**A crystal with the wanted shear modulus among crystals of four elements**

To find a shear modulus of 46.51 GPa within 2.00 GPa among 9 crystals of four elements, we calculated the candidates one at a time with MACE-MPA-0+D3(BJ) in MACE 0.3.16.

Here is the volume per atom for each candidate, taken from earlier calculations.

```
candidate   structure  volume per atom (Å³)
Mg6TeSeO12        R-3                  10.8
Mg2TiGeO6          R3                  10.1
Ca2ScNbO6        Pmm2                  13.5
MgZnSnO4       Pmc2_1                  11.8
ScTaN2O          Cmmm                  16.1
YGaCO          P6_3mc                  13.4
Sc4ZnCdO8       F-43m                  12.5
Si2GeSnO8        P2/m                   9.4
AlGa5SbAs5         P2                  23.7
```

For crystals of four elements, earlier results point to a rule: a larger volume per atom usually means a lower shear modulus. That guides the choice of candidates.

A first calculation for Mg2TiGeO6 gives a shear modulus of 88.22 GPa. That is too high, so next comes a crystal with a larger volume per atom: ScTaN2O, at 16.1 Å³. It gives 28.79 GPa. A straight line through the last two results puts the target at a volume per atom of about 14.3 Å³. Of the crystals left, Ca2ScNbO6 comes nearest (13.5 Å³) and gives 48.12 GPa. This is the crystal the search was after, found after three runs.